Finding the pressure at which Si3SnC4 (P-43m) reaches a target lattice parameter a

For Si3SnC4 (P-43m), we searched for the pressure yielding a lattice parameter a of 4.474 Å within 0.004 Å, with each run calculated at the r2SCAN level in GPAW 26.7.0. Runs can be carried out only at 0, 4, 8 and 12 GPa, with no intermediate settings.

We began at 0 GPa, which yields 4.530 Å. It is known that pressure usually shortens the lattice parameters. As the value reached so far is too high, the search moves to the side this points to, where 4 GPa gives 4.501 Å. From a straight line through the last two points, the target should lie at roughly 7.7 GPa. The run at 8 GPa, the nearest setting available, yields 4.475 Å. This value is within the tolerance, so the search ends after three runs.